Finding the share of O replaced by N that gives Si2GeO6 (C2) a target lattice parameter b

The study seeks the share of O replaced by N at which Si2GeO6 (C2) has a lattice parameter b of 5.0137 Å, within 0.0020 Å. We run PBE in the unnamed code to find it. Runs are available at 0, 2.78, 4.17 and 16.67 % and at no other setting.

At 16.67 %, the first calculation yields 5.0709 Å. The opening run at the edge of the range returns a value above the target. That leaves settings on one side only, and 2.78 % comes next, with a result of 5.0104 Å.

A straight line through the last two runs reaches the target at about 3.5 %. The nearest available setting, 4.17 %, gives 5.0148 Å. The value is close enough to the target, so the search concludes after three runs.